### Selection by electron affinity from films with (110) faces that contain selenium

Among 13 films with (110) faces that contain selenium, which one has an electron affinity of 4.38 eV to within 0.05 eV? I find out by calculating candidates one by one with HSE06, in VASP 6.6.1. Before these calculations I relaxed the crystal structures with a different method, PBEsol. From earlier calculations, the candidates have the band gaps shown here.

| candidate | crystal structure | film | band gap (eV) |
|---|---|---|---|
| SnSeS(110) | I4_1md | 10.6 Å | 1.33 |
| Pb2SeS(110) | P4mm | 12.3 Å | 1.65 |
| PbSe(110) | rock salt | 8.6 Å | 1.63 |
| Zn2SeS(110) | – | 8 Å, S at the surface | 3.07 |
| TlCuSe2(110) | I-42d | 8.3 Å | 0.76 |
| SnSe(110) | rock salt | 8.4 Å | 1.10 |
| ZnSe(110) | zinc blende | 10.0 Å | 2.94 |
| Si3SeO5(110) | – | 11 Å, Se at the surface | 3.71 |
| Ga2Cu2Te3Se(110) | – | 8 Å, Se at the surface | 1.73 |
| GaCuSe2(110) | I-42d | 3.9 Å | 2.85 |
| Pb4Se3S(110) | P4/mmm | 15.1 Å | 1.16 |
| GaAgSe2(110) | I-42d | 4.2 Å | 3.21 |
| HgSe(110) | zinc blende | 6.6 Å | 1.45 |

I choose candidates with the help of earlier results for films with (110) faces that contain selenium: in these, the band gap and the electron affinity mostly move in opposite directions, so a larger band gap points to a smaller electron affinity. I start with ZnSe(110) and obtain 3.35 eV. Since the result lies below the target, I choose a candidate with a smaller band gap. It is Pb4Se3S(110) (1.16 eV), and the result is 3.50 eV. The result stays under the target, so the next candidate should have a smaller band gap. For TlCuSe2(110), with 0.76 eV, I get 4.64 eV. From the last two results, a straight line points to a band gap of about 0.85 eV. I take SnSe(110), whose band gap of 1.10 eV is the closest remaining, and get 3.68 eV. After four runs, I have not found a suitable crystal. The results and the search rule place the band gap of the wanted crystal between 0.76 eV and 1.10 eV, and no candidate left untried lies in that interval. The nearest value I obtained was 4.64 eV, for TlCuSe2(110).